# Finding the biaxial strain in the (11-20) plane that gives Al3P2N (P3m1) a target strain normal to the plane

Target: a strain normal to the plane of -0.526 % for Al3P2N (P3m1), within 0.100 %. Setting varied: biaxial strain in the (11-20) plane. Each run is calculated with r2SCAN in VASP 6.6.1. The set of permitted settings is limited to -1.6, -0.8, +0.8 and +1.6 %.

The initial run is made at -0.8 % and gives 0.594 %. It is known that a crystal that is stretched in a plane usually gets thinner across it. As the value so far is too high, +0.8 % is the appropriate next setting. It yields -0.566 %. With this result inside the tolerance, the workflow finishes after two runs.